The volume per atom of CrBr2 (C2/m) depends on the pressure. We seek the setting that gives 23.8 Å³, within 0.3 Å³, using calculations with rVV10 in the unnamed plane-wave code. Calculations are available only at the following settings: 0, 1.5, 3 and 6 GPa.

Starting at 0 GPa, we obtain 27.1 Å³. We know from physics that pressure lowers the volume per atom. With the present value too high, the appropriate next setting is 1.5 GPa, and the calculation there gives 25.5 Å³. A linear estimate from the last two results places the target near 3.1 GPa. We therefore run at 3 GPa, the nearest setting available, and obtain 24.4 Å³. The change was in the right sense but too small. The next run is therefore made further on, at 6 GPa, and gives 22.7 Å³. The search ends without a suitable setting. The results for 3 GPa and 6 GPa, which are adjacent settings, lie on either side of 23.8 Å³, yet neither is within the tolerance. Of the two, 3 GPa comes closest, giving 24.4 Å³. Interpolating linearly between them, one would reach the target at about 4.1 GPa.